### The density of crystals that contain yttrium and how to select by it

Consider 9 crystals that contain yttrium. Using r2SCAN in VASP 6.6.1, we calculate the density candidate by candidate until one reaches 5.754 g/cm³ within 0.200 g/cm³. The table below gives the mean atomic mass of each candidate, which is known in advance.

| candidate | structure | mean atomic mass (u) |
|---|---|---|
| Y3W | Cu3Au type | 112.64 |
| YHg | CsCl type | 144.75 |
| YSi2 | P6/mmm | 48.36 |
| YTl | CsCl type | 146.64 |
| Y2GeH2 | P-3m1 | 50.49 |
| KY3F10 | Fm-3m | 35.41 |
| YSb | rock salt | 105.33 |
| LaYN2 | P3m1 | 63.96 |
| YSb | zinc blende | 105.33 |

Earlier results give a useful hint here. For crystals that contain yttrium, a higher mean atomic mass mostly goes together with a higher density, so we can use the mean atomic mass of each candidate to guide the choice.

For YTl, our first candidate, the result is 9.032 g/cm³. Since the result is too high, we choose LaYN2, whose mean atomic mass of 63.96 u is lower. The calculation gives 5.391 g/cm³. Since the result is too low, we choose YSb (rock salt), whose mean atomic mass of 105.33 u is higher. The calculation gives 5.840 g/cm³. We have therefore found the crystal we were looking for, after three runs in total.